On the share of Sc replaced by Pb at which ScS (rock salt) attains a set Debye temperature

For ScS (rock salt), the share of Sc replaced by Pb is varied until the Debye temperature equals 393.89 K within 10.00 K. All runs use LDA in Quantum ESPRESSO 7.5. The available settings are limited to 0, 25, 75 and 100 %.

First, 0 % is tried, giving 524.80 K.

An extreme setting was used first and produced a result above the target. Only one side of the range is left to search. 75 % gave 238.68 K.

A straight line through the last two runs reaches the target at about 34 %. The nearest available setting, 25 %, gives 393.48 K.

The target is reached within the tolerance, and the search is stopped.